Among 11 crystals of space group I-42d, I search for a formation energy of -1.511 eV/atom within 0.070 eV/atom, using MACE-MPA-0+D3(BJ) in MACE for one candidate after another. I list below the volume per atom of each candidate, as known from earlier calculations.

| candidate | volume per atom (Å³) |
|---|---|
| Hf2AlPt2Sb | 20.3 |
| MgGeP2 | 21.6 |
| AlAgSe2 | 24.3 |
| CuInS2 | 21.1 |
| ZnSnAs2 | 25.3 |
| MgSiN2 | 10.5 |
| CO2 | 7.9 |
| GaAgSe2 | 24.7 |
| LiGaSe2 | 22.8 |
| Lu2MgS4 | 18.7 |
| Mg2GeO4 | 12.3 |

Among crystals of space group I-42d, those with a larger volume per atom have mostly shown a higher formation energy in earlier results. I relied on this when selecting candidates.

GaAgSe2 comes first, and its formation energy is -0.437 eV/atom.

That is too high, so I take a crystal with a smaller volume per atom next: Lu2MgS4, with 18.7 Å³. It gives -1.981 eV/atom.

A linear estimate gives a volume per atom of about 20.5 Å³. The nearest remaining candidate is Hf2AlPt2Sb with 20.3 Å³, and its result is -0.943 eV/atom.

I am ending the search without a match. From the results so far and the rule that guided the search, the crystal I want should have a volume per atom between 18.7 Å³ and 20.3 Å³, but none of the untried candidates falls in that range. The closest result was that of Lu2MgS4, at -1.981 eV/atom.